Biaxial strain in the (0001) plane required for a given volume per atom of LaSeF (P6_3/mmc)

At what biaxial strain in the (0001) plane does the volume per atom of LaSeF (P6_3/mmc) equal 21.933 Å³ to within 0.040 Å³? This is determined by PET-OMat-S calculations in UPET. Runs can be performed at -1, 0, +1 and +2 %, and at no other setting.

At 0 % the calculation yields 21.467 Å³. The setting +2 % is chosen next, since the value so far is too low and stretching a crystal usually gives it more volume. The calculation at +2 % gives 21.943 Å³. With this result the target of 21.933 Å³ is reached within the tolerance, and the search stops. An interpolation between the runs puts the setting that gives exactly 21.933 Å³ near +1.96 %.